Locating the biaxial strain in the (0001) plane that gives IrSn (NiAs type) a chosen density

For IrSn (NiAs type), the question is which biaxial strain in the (0001) plane gives a density of 13.187 g/cm³, to within 0.030 g/cm³. It is answered with r2SCAN calculations in the unnamed code. Runs can be performed only at -1.6, -0.8, 0, +0.8 and +1.6 %.

First run: 13.553 g/cm³ at -1.6 %. So far the value is too high. It is known that stretching a crystal usually lowers its density. Accordingly, 0 % is tried next and gives 13.301 g/cm³. A straight line through the last two runs reaches the target at about +0.72 %. The nearest available setting is +0.8 %, which gives 13.176 g/cm³. That meets the target of 13.187 g/cm³ within the tolerance, and the search stops after three runs.

All runs described above are listed below in the order in which they were carried out.

| strain (%) | density (g/cm³) |
|---|---|
| -1.6 | 13.553 |
| 0 | 13.301 |
| 0.8 | 13.176 |